# Selection of a crystal by volume per atom from crystals that contain aluminium

The aim is to find which of 10 crystals that contain aluminium has a volume per atom of 22.485 Å³, within 0.600 Å³. The volume per atom is calculated with PET-OMAD-S in UPET 0.3.1, one candidate at a time. Known values of the mean atomic mass for the candidates:

\begin{tabular}{lr}
\hline
candidate & mean atomic mass (u) \\
\hline
AlGa2As3 (Cmc2\_1) & 65.20 \\
Al3In2As5 (R3m) & 68.52 \\
Al2GaAs2P (Cm) & 50.75 \\
Al3GaB2N6 (Cm) & 21.36 \\
Al2B3N5 (C2) & 15.64 \\
AlIn2N3 (Cmc2\_1) & 49.77 \\
Al5GaIn6As2P10 (P1) & 56.38 \\
Al5SbAs4 (Imm2) & 55.64 \\
Sc2Ta2AlGa3Si4 (C2) & 66.69 \\
Mg2AlB6 (P6/mmm) & 15.61 \\
\hline
\end{tabular}

Among crystals that contain aluminium, a higher mean atomic mass has mostly gone with a larger volume per atom in earlier results. The search uses this as a guide.

1. We start with Al5SbAs4, which gives 24.021 Å³.
2. This is too high, so a crystal with a lower mean atomic mass is next: Al2GaAs2P, at 50.75 u. It gives 21.964 Å³.

Al2GaAs2P meets the target with 21.964 Å³, after two runs.